The task is to find, among 10 films with (001) faces that contain oxygen, one with a band gap of 1.02 eV within 0.10 eV. The band gap is calculated with PBEsol in VASP, candidate by candidate. Known mean nearest-neighbour distance of the candidates, from earlier calculations:

```
candidate	crystal structure	film	mean nearest-neighbour distance (Å)
LiAlO2(001)	P4_12_12	7.8 Å	1.7593
CrO2(001)	–	7 Å, O at the surface	1.7759
WPbO4(001)	I4_1/a	6.0 Å	1.9295
Zr4SeN4O(001)	–	8 Å, Se at the surface	2.1287
ZnSnO3(001)	C2/m	17.7 Å	1.9534
Ti2GeO6(001)	C2	5.9 Å	1.7014
SnSO(001)	P2_13	11.5 Å	2.1673
SiGeO4(001)	C2	12.7 Å	1.6444
KBrO4(001)	I4_1/a	13.0 Å	1.8351
Mg2ZnO3(001)	C2/m	11.3 Å	2.0395
```

Earlier results for films with (001) faces that contain oxygen show that those with a larger mean nearest-neighbour distance mostly have a smaller band gap. This guides the choice. Starting with Mg2ZnO3(001), we obtain a band gap of 1.96 eV. This is too high, so next is a crystal with a larger mean nearest-neighbour distance: SnSO(001), with 2.1673 Å. It gives 1.01 eV. That matches the target of 1.02 eV, so this crystal is the one sought. The search ends after two runs.